TaNb3C2N2 (I4/mmm): the biaxial strain in the (001) plane required for a prescribed volume per atom

The aim was to find the biaxial strain in the (001) plane that brings the volume per atom of TaNb3C2N2 (I4/mmm) to 11.047 Å³, within a tolerance of 0.020 Å³, on the basis of PET-OMat-S calculations carried out in UPET 0.3.1. Runs can be carried out only at -1.5, -1, -0.5 and 0 %, with no intermediate settings.

At −1 %, the initial run returns 11.014 Å³.
So far the value is too low. It is known that stretching a crystal usually gives it more volume, and the search therefore continues with −0.5 %, for which we obtain 11.098 Å³.
Neither −1 % nor −0.5 %, which are adjacent among the available settings, brings the result within the tolerance, even though the target of 11.047 Å³ lies between their results. The closest is −1 %, with 11.014 Å³. On a straight line between the two results, the target would be reached at about −0.80 %.